For Sb2Se3 (single layer), the share of Sb replaced by Bi is sought at which the electron affinity equals 5.048 eV to within 0.010 eV. The calculations use PBEsol in VASP. Runs can be carried out at the following settings only: 0, 16.7, 66.7, 83.3 and 100 %.

The initial run at 100 % gives a value of 5.117 eV. The first value, obtained at the extreme setting, exceeds the target. Only one side is left open, and the next run, with 66.7 %, gives 5.019 eV. Drawing a straight line through the last two results places the target at about 77 %. The run is made at 83.3 %, the nearest setting, and gives 5.089 eV. No setting meets the tolerance. The target of 5.048 eV lies between the results for 66.7 % and 83.3 %, which are neighbouring settings, but neither result is close enough. The closer of the two is 66.7 %, with 5.019 eV. A straight line between the two results reaches the target at about 74 %.